Here there are 9 crystals of space group C2/m that contain sulfur, and the goal is the one whose minimum direct gap comes to 1.60 eV, within 0.08 eV. Each candidate is calculated separately with PBEsol, using FLEUR. All crystal structures had been relaxed with PBE before these calculations were run. We already know the mean atomic mass of all the candidates:

<table>
<tr><th>candidate</th><th>mean atomic mass (u)</th></tr>
<tr><td>ZrZnTl2S4</td><td>86.7</td></tr>
<tr><td>LaLuTl2S4</td><td>106.4</td></tr>
<tr><td>Pb6SeS5</td><td>123.5</td></tr>
<tr><td>Pb6Se5S</td><td>139.2</td></tr>
<tr><td>K2LaLuS4</td><td>65.0</td></tr>
<tr><td>Rb2LaLuS4</td><td>76.6</td></tr>
<tr><td>Ge6Te3Se2S</td><td>84.0</td></tr>
<tr><td>Cs2LaLuS4</td><td>88.5</td></tr>
<tr><td>Na2LaLuS4</td><td>61.0</td></tr>
</table>

Among earlier results for crystals of space group C2/m that contain sulfur, those with a higher mean atomic mass mostly have a smaller minimum direct gap, so that is what guides the choice here.

1. The first calculation is for Pb6SeS5, and the result is 0.38 eV.
2. The value is too low. The next choice is therefore Cs2LaLuS4, which has a lower mean atomic mass of 88.5 u, and its result is 2.21 eV.
3. The linear estimate from the last two results is a mean atomic mass of about 100.2 u. Of those left, LaLuTl2S4 is nearest, with 106.4 u, and it comes out at 1.65 eV.

So LaLuTl2S4 is our answer, at 1.65 eV against a target of 1.60 eV, found in three runs.